**Matching a required shear modulus within a set of crystals that contain germanium**

This record covers a search among 10 crystals that contain germanium for a shear modulus of 58.10 GPa within 1.00 GPa. The shear modulus of each candidate was calculated individually, using PW91 in VASP 6.6.1. Values of formation energy for all candidates, taken from previous calculations, were as follows.

\begin{tabular}{lr}
\hline
candidate & formation energy (eV/atom) \\
\hline
SiGe (zinc blende) & 0.036 \\
Si7Ge8Sn (P-4m2) & 0.059 \\
Si6GeSn (R3m) & 0.084 \\
SiGe (wurtzite) & 0.049 \\
TiNiGe (half-Heusler) & -0.696 \\
GeSn4C3 (P-43m) & 0.782 \\
GeTe (R3m) & -0.101 \\
SiGe (NiAs type) & 0.370 \\
HfPtGe (half-Heusler) & -0.984 \\
ZrPtGe (half-Heusler) & -1.022 \\
\hline
\end{tabular}

Earlier results for crystals that contain germanium showed that those with a higher formation energy mostly had a lower shear modulus. This trend was used to choose the next candidate. GeTe was calculated first. Its shear modulus came out at 23.76 GPa. With the result too low, the search moved to a lower formation energy: ZrPtGe (-1.022 eV/atom), which gave 58.57 GPa. This crystal matched the requirement, and the search ended after two runs.